The mean nearest-neighbour distance of K4ZnAs2 (R-3m) as a function of biaxial strain in the (0001) plane, with a search for a target value

For K4ZnAs2 (R-3m), I want the biaxial strain in the (0001) plane that puts the mean nearest-neighbour distance at 2.9061 Å, within 0.0007 Å. The runs use PBEsol in VASP. My calculations cover -1, 0, +1 and +2 % and nothing else.

The run at 0 % comes first and gives 2.8959 Å. Because stretching a crystal usually moves its atoms apart and the current value is too low, the next setting to try is +2 %. It gives 2.9057 Å. The target is met at +2 %, with 2.9057 Å, after two runs.